Biaxial strain in the (001) plane required for a target volume per atom in AlGa7As5P3 (Cm)

The question here is at which biaxial strain in the (001) plane the volume per atom of AlGa7As5P3 (Cm) reaches 20.724 Å³, within 0.040 Å³. Calculations with PET-OMAD-S+D3(BJ) in UPET are used to answer it. The available settings are limited to -1.6, -0.8, 0, +0.8 and +1.6 %, and no runs are possible between or beyond them.

Starting at 0 %, the calculation gives 21.086 Å³. So far the result is too high. It is known that stretching a crystal usually gives it more volume, and this points to -1.6 % as the next setting. That run gives 20.706 Å³. The value falls within the tolerance of the target, which completes the search in two runs. Interpolation between the runs puts the exact value of 20.724 Å³ at about -1.524 %.